Search over pressure for a target mean nearest-neighbour distance in SiGePbC (P3m1)

For SiGePbC (P3m1), the pressure was sought at which the mean nearest-neighbour distance equals 2.1957 Å to within 0.0020 Å, using Quantum ESPRESSO 7.5 with rev-vdW-DF2. Calculations are available only at 0, 1.5, 3 and 6 GPa.

The first run, at 0 GPa, gave 2.2303 Å. As the result is too high and pressure usually brings the atoms closer together, the search was moved accordingly. With 3 GPa, 2.2117 Å was obtained.

From a straight line through the last two points, the target is expected at approximately 5.6 GPa, so the nearest available setting, 6 GPa, was used next, giving 2.1950 Å. The required value of 2.1957 Å is reproduced within the tolerance. No further settings were tried.